Using AM05 in Quantum ESPRESSO, we calculate the band gap of 12 crystals that contain phosphorus one by one until we find a band gap of 1.20 eV within 0.10 eV. Keep in mind that the geometries come from a PBEsol relaxation carried out beforehand. For each candidate we already have the mean atomic mass, which is shown here.

```
candidate	mean atomic mass (u)
Ca3P2 (P-3m1)	36.4
GaP (zinc blende)	50.3
NbP (I4_1md)	61.9
WMoAs2P2 (Cm)	81.9
Al5Sb2As2P (Cm)	55.9
GaPO4 (I-4)	27.4
FeP (Pnma)	43.4
K2AgP (Cmcm)	54.3
AsP2N5 (Cm)	25.9
MnP (Pnma)	43.0
BP (wurtzite)	20.9
TiOsP (P-62m)	89.7
```

In earlier work on crystals that contain phosphorus, crystals with a higher mean atomic mass mostly had a smaller band gap. We rely on this trend, within crystals that contain phosphorus, to pick the next candidate.

We start with Al5Sb2As2P and obtain 0.82 eV.

With the value too low, the next choice is GaP, which has a lower mean atomic mass of 50.3 u and gives 1.52 eV.

The linear estimate through the last two points is a mean atomic mass of about 52.9 u. We calculate K2AgP, whose mean atomic mass of 54.3 u is closest, and get 1.16 eV.

The search ends here, since this is the crystal we wanted.